Finding the biaxial strain in the (111) plane at which C (diamond) reaches a target strain normal to the plane

For C (diamond), the biaxial strain in the (111) plane is sought at which the strain normal to the plane equals 0.10 % to within 0.01 %. The runs use PBEsol in VASP. Calculations can be done at -1, -0.5, +0.5 and +1 % and at no other setting.

The search begins at +1 %, with a result of -0.11 %. It is known that a crystal that is stretched in a plane usually gets thinner across it. With the current value too low, the search continues at -0.5 %, which yields 0.06 %. A straight line through the two latest results crosses the target near -0.85 %. The closest available setting is -1 %, and it yields 0.12 %. The neighbouring settings -1 % and -0.5 % give results on either side of 0.10 %, but neither lies within the tolerance. The closer of the two is -1 %, with 0.12 %. A straight line between the two results reaches 0.10 % at about -0.83 %.